This entry seeks a crystal with a density of 4.547 g/cm³, within 0.300 g/cm³, among 13 crystals that contain rhodium. Each candidate is calculated in turn with LAK, using VASP 6.6.1.

The known mean atomic masses of the candidates are as follows.

\begin{tabular}{lrr}
\hline
candidate & structure & mean atomic mass (u) \\
\hline
HfRhGe & P-62m & 118.0 \\
Al3RhIr2 & P-3m1 & 94.7 \\
Al3NiPtRh & P3m1 & 72.9 \\
Li2ScRhO4 & P-3m1 & 28.2 \\
CaRh2 & cubic Laves & 82.0 \\
Al3RhRu2 & P-3m1 & 64.3 \\
TiRh & CsCl type & 75.4 \\
Ti3AlRh4 & Im-3m & 72.8 \\
Li2AlRh & F-43m & 35.9 \\
Li2GaRh & F-43m & 46.6 \\
AlRh & CsCl type & 64.9 \\
PtRh & R-3m & 149.0 \\
Li8Al3GaRh4 & P-43m & 38.6 \\
\hline
\end{tabular}

Earlier results for crystals that contain rhodium show that those with a higher mean atomic mass mostly have a higher density. This guides the choice of candidate.

The search begins with Li2ScRhO4, which gives 3.773 g/cm³. The value lies below the target, so Li2AlRh, whose mean atomic mass of 35.9 u is higher, is calculated next, giving 4.427 g/cm³. With the target of 4.547 g/cm³ met within the tolerance, the search ends here, after two runs, with this crystal.